Search over pressure for a wanted volume per atom in In6SbAs2P3 (P-4m2)

At which pressure does the volume per atom of In6SbAs2P3 (P-4m2) reach 24.81 Å³, within 0.10 Å³? Answered by PET-OMAD-S calculations in UPET. Choice of setting is restricted to 0, 2, 4, 6 and 8 GPa.

First run at 0 GPa: 27.73 Å³.

Value too high. Because pressure lowers the volume per atom, the search moves to 2 GPa. Result: 26.84 Å³.

A straight line through the last two results points to about 6.6 GPa. 6 GPa is the nearest setting and gives 25.43 Å³.

The last two points, joined by a straight line, give about 7.8 GPa. Closest available is 8 GPa, giving 24.86 Å³.

This is within tolerance, and the search ends after four runs.